This section records a search for the strain along [0001] under uniaxial stress that brings the volume per atom of Mg4ZnO5 (R-3m) to 9.724 Å³, with a tolerance of 0.004 Å³. All runs use SevenNet-0 in SevenNet. Calculations are available only at the following settings: -1.5, -1, -0.5 and 0 %.

The first run, at 0 %, gives 9.753 Å³. It is known that stretching a crystal usually gives it more volume. With the current value too high, the next run therefore uses -1 % and returns 9.698 Å³.

On a straight line through the two latest runs, the target falls at about -0.53 %. At -0.5 %, the nearest setting, the value is 9.726 Å³. That is close enough to 9.724 Å³, and no further runs are made. In total three runs were needed.